We sought the biaxial strain in the (110) plane at which LiCl (rock salt) had a volume per atom of 17.2 Å³, within 0.1 Å³, and answered the question with r2SCAN in GPAW 26.7.0. Calculations could be performed at -3, -1.5, 0, +1.5 and +3 %, and at these settings alone.

At 0 %, the first calculation yielded 16.8 Å³. The current result was too low. As stretching a crystal usually gives it more volume, the setting was moved to +3 %, where the value came out at 17.5 Å³.

A linear estimate from the last two runs placed the target near +1.7 %. The run was made at the nearest available setting, +1.5 %, and gave 17.1 Å³. Since the value was within the tolerance, the search concluded, having required three runs in all.